Finding the strain along [001] under uniaxial stress at which MnCoNi2 (Pmmm) reaches a chosen volume per atom

The question is at which strain along [001] under uniaxial stress the volume per atom of MnCoNi2 (Pmmm) reaches 10.96 Å³, to within 0.01 Å³. We answer it by calculation with PBE in VASP. It is worth stating the constraint explicitly: the only settings available for runs are -4.5, -3, -1.5 and 0 %.

The first calculation is done at 0 %. It gives 11.24 Å³. The value so far is too high. Since stretching a crystal usually gives it more volume, the next setting should lie on the side this indicates, and so we take -1.5 %, which gives 11.15 Å³. If we draw a straight line through the last two points, it meets the target near -4.7 %. We take -4.5 %, the closest setting we have, and obtain 10.96 Å³. That lies within the tolerance of the target, so the search ends here.